Using PET-MAD-S 1.6 in UPET, I searched for the biaxial strain in the (001) plane that brings the volume per atom of Hf2NiPtGe2 (P-4m2) to 18.01 Å³, within 0.03 Å³. Runs can be done at -1, 0, +1 and +2 % and at no other setting.

I started at 0 %, which gave 17.84 Å³. At this point the result was too low. It is known that stretching a crystal usually gives it more volume, and that told me which side to search on. The next setting was +2 %, with a result of 18.20 Å³. Drawing a straight line through the last two results, I expected the target near +0.9 %. The closest setting I could use was +1 %, which gave 18.02 Å³. Since this lies within the tolerance, no further runs were needed. The search took three runs in total.